For AlCu2BS4 (I-4), I'm looking for the biaxial strain in the (001) plane that gives a volume per atom of 16.30 Å³ ± 0.02 Å³, using HISS in the unnamed code. Calculations were possible at -0.8, 0, +0.8 and +1.6 %, and at no other settings.

Run 1 at 0 % comes out at 16.24 Å³.

The value so far is too low. Since stretching a crystal usually gives it more volume, the next run goes to +1.6 %, which gives 16.47 Å³.

The results at 0 % and +1.6 % bracket the target. The run at +0.8 %, which lies between them, gives 16.35 Å³.

Between 0 % and +0.8 % there is no other setting, and the target of 16.30 Å³ sits between their results. Neither is within the tolerance. The nearer one is +0.8 %, giving 16.35 Å³. Drawing a straight line between the two gives about +0.44 % for the target.